Target: a volume per atom of 12.13 Å³ for La2ScAlO6 (P4/mmm), to within 0.03 Å³, by varying the pressure. Calculations were done with PBE in VASP. Only 0, 2, 4 and 6 GPa can be used as settings for the runs.

Starting at 2 GPa, we obtain 12.19 Å³. Pressure lowers the volume per atom, as is well established. With the value too high, the search moves to 4 GPa and obtains 12.06 Å³. The target of 12.13 Å³ is bracketed by 2 GPa and 4 GPa, which sit next to each other among the settings. Neither result is within the tolerance. 2 GPa is the nearer, at 12.19 Å³, and a straight line between the two reaches the target at about 2.9 GPa.